Locating the biaxial strain in the (001) plane at which NbBi (I4_1md) reaches a target volume per atom

The question here is at which biaxial strain in the (001) plane the volume per atom of NbBi (I4_1md) reaches 23.110 Å³, within 0.010 Å³. We answer it with PW91 calculations in GPAW. We can run the calculation at -1.6, -0.8, 0, +0.8 and +1.6 %, and at no other setting.

The first run, at +1.6 %, gives 23.593 Å³. The result so far is too high, and stretching a crystal usually gives it more volume. On that basis the search continues with +0.8 %, which returns 23.409 Å³. From the last two runs, a linear estimate gives about −0.50 %. At −0.8 %, the nearest available setting, the result is 23.103 Å³. Since this is within the tolerance, we stop here.